Task: among 12 crystals of space group I4/mmm, find one with a maximum zone-centre phonon frequency without LO shift of 1662 cm⁻¹ ± 60 cm⁻¹. Each candidate is calculated separately with LDA in VASP. The mean nearest-neighbour distance of each candidate is known from earlier calculations:

| candidate | mean nearest-neighbour distance (Å) |
|---|---|
| Zr2Au | 2.9322 |
| KAg2BN2 | 1.9326 |
| TiAl4Cu | 2.5989 |
| NbW2 | 2.7297 |
| WSi2 | 2.5849 |
| RbZn2Al2 | 2.7700 |
| LiLaTi4Pb2O12 | 2.0785 |
| KCu2BN2 | 1.8300 |
| Sc2AlN3 | 2.0800 |
| Th2SeN2 | 2.5221 |
| Ca2LiLaTi4O12 | 2.0573 |
| CsRe2P2 | 2.6349 |

Earlier results for crystals of space group I4/mmm show that those with a larger mean nearest-neighbour distance mostly have a lower maximum zone-centre phonon frequency without LO shift. This guides the choice of candidates.

Starting with WSi2, the maximum zone-centre phonon frequency without LO shift comes out at 451 cm⁻¹. The result is below the target. We move to a smaller mean nearest-neighbour distance and take KCu2BN2 (1.8300 Å), which gives 1645 cm⁻¹. This is the crystal that was looked for. Total: two runs.